At what share of S replaced by Se does Sb2S3 (single layer) get a band gap of 1.370 eV, within 0.010 eV? Calculations with HSE06@PBE in GPAW answer that. Before these runs, all structures were relaxed with PBEsol. Keep in mind that calculations could only be done for 0, 33.3, 66.7, 83.3 and 100 %.

The first run, at 100 %, gives 1.229 eV. With the first run at the end of the range already too low, the search could only move one way. Running 83.3 % gave 1.327 eV. Continuing in the same direction to 33.3 % gives 1.410 eV. From a linear estimate through the last two runs, the target should be near 57 %. The closest available setting, 66.7 %, gives 1.363 eV. That is within tolerance of the target, so the search stops here.